For AlCuSe2 (I-42d), we seek the biaxial strain in the (100) plane at which the in-plane stress comes to 1.289 GPa within 0.100 GPa, using SevenNet-0 calculations in SevenNet. Calculations are available only at -2, -1, +1 and +2 %, so the answer must be chosen from these settings.

The first run, at +1 %, gives 0.661 GPa. Because more stretching needs more tensile stress, a value that is too low calls for a move to +2 %. That setting gives 1.298 GPa. This meets the target of 1.289 GPa within the tolerance, and no further runs are needed. An interpolation between runs gives about +1.99 % as the setting for exactly 1.289 GPa.